This section seeks, among 11 crystals of space group R3 that contain oxygen, a crystal whose effective electron mass equals 0.368 mₑ to within 0.010 mₑ, with each candidate calculated in turn using GLLB-SC as implemented in GPAW. Structural relaxation had been performed earlier with r2SCAN, and the resulting crystal structures were used as they were.

The table below gives the band gap of the candidates, taken from earlier calculations.

```
candidate   band gap (eV)
MgCdGeSnO6           3.56
AlGa3O6              5.76
MgHf2ZnO6            7.47
ZnCdSi2O6            5.24
YSc2InO6             6.53
CsKSnH6O6            6.87
YAl3O6               8.60
NaLiNb2O6            5.72
Zn2SiSnO6            4.21
Al2GaInO6            5.70
Zn2GeSnO6            3.83
```

The choice of candidates is guided by earlier results for crystals of space group R3 that contain oxygen, in which the effective electron mass is mostly larger where the band gap is larger.

The search opens with NaLiNb2O6, for which the effective electron mass comes to 1.589 mₑ. Because the value exceeds the target, MgCdGeSnO6 is tried next, since its band gap of 3.56 eV is smaller. It returns 0.286 mₑ. A linear estimate from the two latest results gives a band gap of about 3.70 eV for the target, and Zn2GeSnO6, which at 3.83 eV comes nearest among the remaining crystals, gives 0.259 mₑ. The outcome for Zn2GeSnO6 goes against the rule of thumb, since it lies further from the target, and so the band gap cannot be all that matters. The search carries on. With the value too low, the next choice is Zn2SiSnO6, which has a larger band gap of 4.21 eV and gives 0.295 mₑ. From a straight line through the last two results, the target should correspond to a band gap of roughly 4.98 eV, and the nearest remaining candidate, ZnCdSi2O6 with 5.24 eV, gives 0.374 mₑ. This is accordingly the crystal that the search set out to find.